Tuning the density of GaBN2 (R3m) through the pressure

The aim of this part of the work was to locate the pressure for which the density of GaBN2 (R3m) equals 5.5 g/cm³ within a tolerance of 0.1 g/cm³. The calculations were carried out with PET-OMat-S in UPET 0.3.1. Since runs are possible only at 0, 5, 10 and 20 GPa, the answer is restricted to these values.

At 5 GPa, the initial run gives 5.2 g/cm³. It is known that pressure raises the density. As the current result was too low, this pointed to 20 GPa as the next setting, and the run there gave 5.5 g/cm³. This is close enough to the target of 5.5 g/cm³ to fall within the tolerance, which ended the search.